Using HSE06 in the unnamed plane-wave code, I searched for the strain along [100] under uniaxial stress that gives CaCu2O3 (Pmmn) a density of 4.790 g/cm³, within 0.004 g/cm³. Only the settings -3, -1.5, 0, +1.5 and +3 % can be calculated here.

At 0 %, the first result is 4.813 g/cm³. The value so far is too high. Since stretching a crystal usually lowers its density, I moved to +3 %, which gave 4.769 g/cm³. A straight line through the last two runs reaches the target at about +1.6 %. The nearest available setting is +1.5 %, which gives 4.791 g/cm³. This is within the tolerance, so I stopped after three runs.